## Protocol: finding a chosen maximum zone-centre phonon frequency without LO shift within a set of crystals that contain beryllium

The maximum zone-centre phonon frequency without LO shift is to be calculated with PET-MAD-S 1.6 in UPET 0.3.1, one crystal at a time, until one of 10 crystals that contain beryllium is found with a value of 457.96 cm⁻¹, within 10.00 cm⁻¹. The volume per atom of each candidate is known from earlier calculations and is listed in the table below.

```
candidate,structure,volume per atom (Å³)
Be4CdSe4S,Imm2,18.59
Zn2BeSeS2,P3m1,18.85
ZnBe3Hg2Te6,P3m1,27.72
BeGeAs2,R3m,19.97
BeSnAs2,R3m,22.52
BePbAs2,R3m,23.76
MgBeSe2,P6_3mc,21.60
BeCd4Te5,R3m,32.62
Be3CdF8,C2/m,9.05
BeCdF4,Cmmm,11.08
```

Earlier results for crystals that contain beryllium show that those with a larger volume per atom mostly have a lower maximum zone-centre phonon frequency without LO shift. This guides the choice of the next candidate.

We start with Be3CdF8. Its maximum zone-centre phonon frequency without LO shift comes out as 787.24 cm⁻¹. Since the value is too high, the next crystal should have a larger volume per atom. The choice is ZnBe3Hg2Te6, at 27.72 Å³, and it yields 481.33 cm⁻¹. The value is too high, so the search turns to a larger volume per atom: BeCd4Te5, at 32.62 Å³, gives 463.37 cm⁻¹. With this the search is complete. This crystal meets the target of 457.96 cm⁻¹ within the tolerance.